Target band gap: a search through crystals with the cubic perovskite structure

Among 8 crystals with the cubic perovskite structure, one with a band gap of 1.606 eV is sought. The tolerance is 0.100 eV. Calculations use TPSS in VASP and cover one candidate per run. Each crystal structure was first relaxed with PBEsol. The present values were calculated afterwards. The table lists the known mean atomic mass of each candidate.

```
candidate  mean atomic mass (u)
RbMnF3                     39.5
LaFeO3                     48.6
KMnF3                      30.2
BiFeO3                     62.6
SrRuO3                     47.3
SrZrO3                     45.4
AlBiO3                     56.8
SrNbO3                     45.7
```

Earlier results cover crystals with the cubic perovskite structure. Within this group, the band gap is mostly smaller when the mean atomic mass is higher. This trend guides the next choice. The first candidate is SrZrO3. Its band gap comes out as 3.483 eV. The last result is too high. A crystal with a higher mean atomic mass is next. This is AlBiO3, with a mean atomic mass of 56.8 u. It gives 1.652 eV. The tolerance is met. This crystal is the result of the search.